Matching a wanted maximum zone-centre phonon frequency without LO shift among crystals with the wurtzite structure

This report tracks a search among 8 crystals with the wurtzite structure for a maximum zone-centre phonon frequency without LO shift of 181 cm⁻¹ within 9 cm⁻¹, using PET-MAD-S 1.6+D3(BJ) in UPET, one candidate per run.

The candidates and their known mean atomic masses are listed below.

```
candidate  mean atomic mass (u)
InAs                         95
CdS                          72
LiCl                         21
AlSb                         74
CdTe                        120
MgTe                         76
ZnO                          41
HgTe                        164
```

Earlier results for crystals with the wurtzite structure show that those with a higher mean atomic mass mostly have a lower maximum zone-centre phonon frequency without LO shift. This guides the choice.

The first calculation, for ZnO, gives 552 cm⁻¹. This is too high, so next is a crystal with a higher mean atomic mass: HgTe, with 164 u. It gives 144 cm⁻¹. This is too low, so next is a crystal with a lower mean atomic mass: CdTe, with 120 u. It gives 147 cm⁻¹. Too low. We move to a lower mean atomic mass and take InAs (95 u), which gives 214 cm⁻¹. The search has ended without a match. The results so far and the search rule put the wanted mean atomic mass between 95 u and 120 u, but no untried candidate falls in that range. The closest result came from InAs, with 214 cm⁻¹.